Finding the pressure that gives GaAs (wurtzite) a wanted maximum zone-centre phonon frequency without LO shift

The question here concerns GaAs (wurtzite): what pressure brings its maximum zone-centre phonon frequency without LO shift to 230.44 cm⁻¹, give or take 0.70 cm⁻¹? Calculations with GFN1-xTB, carried out in tblite, provide the answer. For this question we are restricted to runs at 0, 0.5, 1 and 2 GPa.

The first run, at 0 GPa, gives 215.96 cm⁻¹. With the first setting at the end of the range giving a value that is too low, there is only one direction left in which to look. The search therefore continues with 1 GPa, which yields 223.76 cm⁻¹.

A straight line through the last two runs reaches the target at about 1.86 GPa. The nearest available setting is 2 GPa, and there the result is 230.86 cm⁻¹. The result is close enough to the target value of 230.44 cm⁻¹ to fall within the tolerance, and the search is complete after three runs.